**The shear modulus of crystals that contain lithium: a targeted search**

Among 8 crystals that contain lithium, we seek one whose shear modulus equals 45.35 GPa within 1.00 GPa. The shear modulus is computed with optB88-vdW in VASP, for a single candidate per run. For each candidate, the volume per atom is known from previous calculations, as listed here.

```
candidate              volume per atom (Å³)
Li2S (antifluorite)                   15.48
LiAlAg2 (Heusler)                     15.82
Li2Te (antifluorite)                  23.04
LiMgBi (half-Heusler)                 26.36
Li2TiAl (Heusler)                     14.75
Li2O (antifluorite)                    8.22
LiInAg2 (Heusler)                     18.16
Li2Se (antifluorite)                  18.06
```

For crystals that contain lithium, earlier results indicate that the shear modulus is mostly lower when the volume per atom is larger. The next candidate is chosen with this in mind. We begin with LiInAg2. Result: 15.75 GPa. The result is below the target. We therefore choose a candidate with a smaller volume per atom, namely Li2O (8.22 Å³), and obtain 70.84 GPa. A straight line through the last two results puts the target at a volume per atom of about 12.82 Å³. Of the remaining candidates, Li2TiAl (14.75 Å³) comes nearest. It gives 45.18 GPa. That meets the target of 45.35 GPa, so the search stops with this crystal.